## Screening of silver-doped crystals for a chosen change in volume per atom

Among 11 silver-doped crystals, one with a change in volume per atom of 2.2 %, within 0.1 %, was sought by calculating candidates in sequence with VASP and PBEsol.

Earlier calculations give the distance to the site's neighbours for every candidate, as shown below.

```
candidate   crystal structure                                                              defect  mean distance to neighbours (Å)
FeRh                CsCl type                                          Ag-doped, cell of 32 atoms                            2.613
FePdSi4                  R-3m                                          Ag-doped, cell of 24 atoms                            2.578
NaBiO3                    R-3                                          Ag-doped, cell of 30 atoms                            2.408
Zn2TeSe                  P3m1                                          Ag-doped, cell of 36 atoms                            2.627
LiPd                CsCl type                                          Ag-doped, cell of 32 atoms                            2.596
Cs2NaAlCl6              Fm-3m                                          Ag-doped, cell of 40 atoms                            2.723
ZnCd3Se4                P-43m                                          Ag-doped, cell of 32 atoms                            2.579
MgZn2O3                 P-3m1  Ag-doped, +3% biaxial strain in the (0001) plane, cell of 24 atoms                            2.277
MgHgTe2                   R3m                                          Ag-doped, cell of 28 atoms                            2.731
Li4Zn4As3P              P-43m                                          Ag-doped, cell of 24 atoms                            2.588
Mg3ZnO4                  Cmmm                                          Ag-doped, cell of 32 atoms                            2.244
```

Among silver-doped crystals, a larger distance to the site's neighbours has mostly gone with a smaller change in volume per atom in earlier results. This guided the choice of candidates.

I began with Ag-doped Li4Zn4As3P, which gave 0.9 %. The value was too low. Ag-doped NaBiO3 has a smaller distance to the site's neighbours (2.408 Å) and gave -0.1 %. Against expectation, Ag-doped NaBiO3 moved the value away from the target, and the distance to the site's neighbours is therefore not the whole story. To bring the value up, I chose Ag-doped Mg3ZnO4, whose distance to the site's neighbours is smaller at 2.244 Å. Its result was 2.2 %. Its value matches the target of 2.2 % within the tolerance, so this is the crystal I was looking for.